**CuPd (CsCl type): search over biaxial strain in the (111) plane for a target maximum zone-centre phonon frequency without LO shift**

The question was at which biaxial strain in the (111) plane the maximum zone-centre phonon frequency without LO shift of CuPd (CsCl type) came to 216 cm⁻¹, within 1 cm⁻¹. This was answered by HISS calculations in the unnamed plane-wave code. Settings available for the runs: -1.5, -1, -0.5 and 0 %. Nothing in between could be run.

A first calculation at 0 % gave 210 cm⁻¹. The result of the first run, made at an end of the range of settings, was too low. That left only the settings on one side. -0.5 % was tried next and gave 216 cm⁻¹. The search ended here, since the result was inside the tolerance. Total: two runs.